The biaxial strain in the (100) plane is sought at which the density of CdSn2Pb3S6 (Cmmm) reaches 6.76 g/cm³, within 0.02 g/cm³. This is answered by calculations with PBEsol in VASP 6.6.1. Only the settings -1.5, -0.75, 0, +0.75 and +1.5 % are available for runs.

The search is started at +0.75 %. The result is 6.59 g/cm³.

The present value is too low. The side to search is set by a known relation: stretching a crystal usually lowers its density. Accordingly −0.75 % is used. It yields 6.76 g/cm³.

With this, the tolerance is met after two runs. No further runs are made.